Finding the share of Al replaced by In that gives Al6WO12 (R-3) a chosen formation energy

Using r2SCAN in VASP, we search for the share of Al replaced by In at which the formation energy of Al6WO12 (R-3) equals −2.84 eV/atom, give or take 0.08 eV/atom. Since calculations could be done at 0, 33.3, 50, 83.3 and 100 % only, the question must be answered among these values.

The search opens with a run at 0 %, which gives −3.01 eV/atom. Starting from the end of the range gave a value that was too low. That leaves settings on one side only. With 50 % the result is −2.44 eV/atom.

The target lies between the results at 0 % and 50 %, so the next run is at 33.3 %, between the two. It gives −2.62 eV/atom. No available setting meets the tolerance. The neighbouring settings 0 % and 33.3 % bracket −2.84 eV/atom, yet both miss it. 0 % comes closest, with −3.01 eV/atom, and linear interpolation puts the target at roughly 15 %.